Aim: find the biaxial strain in the (001) plane at which GaInP2 (P-4m2) has a minimum direct gap of 0.712 eV, within 0.008 eV. Method: PBE, run in VASP. The choice is restricted to -2, -1, 0, +1 and +2 %.

The search begins at 0 %, which gives 0.757 eV. Too high. The direction is not yet known, so a second run is made at +2 %. It gives 0.668 eV. Drawing a straight line through the last two results puts the target near +1.0 %. At +1 %, the nearest available, the value is 0.714 eV. That meets the target of 0.712 eV within the tolerance, so no further runs are needed.